Question: which of 15 crystals of three elements has a mean nearest-neighbour distance of 2.5376 Å, within 0.0300 Å? The mean nearest-neighbour distance is calculated with rev-vdW-DF2 in Quantum ESPRESSO, one candidate at a time.

The mean atomic mass is known for all candidates and is given here.

```
candidate  structure  mean atomic mass (u)
Ga2TeSe          R3m                 86.50
ZrSn3Se8       P-3m1                 89.93
ZnPb2F6         Immm                 65.97
ZrTeSe         P-6m2                 99.27
B4PN3          P-6m2                 14.53
TaNbAg2       P4/mmm                122.40
Ca3SnCl8        P3m1                 43.55
GePb3Se4      I4/mmm                126.26
Al2Ge2O5       P-3m1                 31.02
PtTeSe         P-3m1                133.88
ZnIn2S4       P6_3mc                 60.47
GeSn3Se4          Pm                 93.08
Mo2Te3Se        P3m1                108.95
TaMo3S8         Imm2                 60.44
Ge8Se7S           Pm                 72.87
```

Trend for crystals of three elements: higher mean atomic mass, mostly larger mean nearest-neighbour distance. Used to guide the search. First candidate: ZrTeSe, with 2.8205 Å. The result is above the target. ZnPb2F6 has a lower mean atomic mass (65.97 u) and is tried next. It gives 2.2246 Å. A straight line through the last two points meets the target near a mean atomic mass of 83.46 u. Among those left, Ga2TeSe is nearest with 86.50 u. Its result is 2.5205 Å. This crystal meets the target. Done.